### Films that contain sulfur: search by ionisation energy

Among 10 films that contain sulfur, one with an ionisation energy of 5.80 eV (tolerance 0.07 eV) is wanted. Candidates are calculated singly with HSE06@PBE in GPAW 26.7.0. The crystal structures were relaxed beforehand with PBEsol. Earlier calculations give the following values of band gap for the candidates.

| candidate | crystal structure | film | band gap (eV) |
|---|---|---|---|
| KBiS2(11-20) | R-3m | 6.1 Å | 1.356 |
| SnSeS(110) | Imma | 8.0 Å | 1.473 |
| Zn2TeS(11-20) | R3m | 8.1 Å | 2.750 |
| Pb5SeS4(010) | Immm | 8.9 Å | 1.329 |
| In2S3(0001) | R-3c | 5.9 Å | 2.280 |
| Ag3PS4(100) | Pmn2_1 | 11.3 Å | 2.925 |
| In2SeS(100) | Pmn2_1 | 4.0 Å | 1.895 |
| LiGaS2(100) | Pmn2_1 | 13.3 Å | 3.338 |
| ZnS(10-10) | P6_3mc | 4.4 Å | 1.826 |
| Pb2SeS(110) | P4/mmm | 12.0 Å | 1.358 |

In earlier results for films that contain sulfur, the ionisation energy is mostly higher where the band gap is larger. The search relies on this within these crystals.

First, ZnS(10-10) is calculated, giving an ionisation energy of 5.66 eV. Since the value is too low, we choose In2SeS(100), whose band gap is larger at 1.895 eV. The result is 5.83 eV. This crystal meets the target of 5.80 eV within tolerance, so the search stops.